Searching crystals of three elements for a target Debye temperature

Here the question is which of 10 crystals of three elements gives a Debye temperature of 389.66 K. A deviation of 10.00 K is allowed. The Debye temperature is calculated candidate by candidate, using LDA in Quantum ESPRESSO. The mean nearest-neighbour distance of every candidate is known from earlier calculations. Here they are.

| candidate | structure | mean nearest-neighbour distance (Å) |
|---|---|---|
| Li4I3Br | Pm-3m | 2.8503 |
| LiSbTe2 | R-3m | 2.9561 |
| Li4HI3 | Pm-3m | 2.8058 |
| Ga2BP3 | P3m1 | 2.1397 |
| Y4AsP3 | Pm-3m | 2.7968 |
| KTaO3 | cubic perovskite | 2.1413 |
| Al4Sb3As | P-43m | 2.5437 |
| Be2TeSe | P-4m2 | 2.2767 |
| Ti2PtW | P4/mmm | 2.6811 |
| SrMgGe | half-Heusler | 2.9775 |

For crystals of three elements, earlier results link two properties. When the mean nearest-neighbour distance is larger, the Debye temperature is mostly lower. The search follows this trend.

Li4I3Br is calculated first. The result is 233.17 K. Too low. The next candidate needs a smaller mean nearest-neighbour distance. That is Al4Sb3As, at 2.5437 Å. Its result is 306.93 K. Draw a straight line through the last two results. It reaches the target near a mean nearest-neighbour distance of 2.1998 Å. The closest remaining candidate is KTaO3, with 2.1413 Å. Its result is 622.09 K. This lies above the target. A larger mean nearest-neighbour distance should help. Be2TeSe is taken next, with a mean nearest-neighbour distance of 2.2767 Å. The result is 390.04 K. The value lies within the tolerance. The crystal we wanted has been found.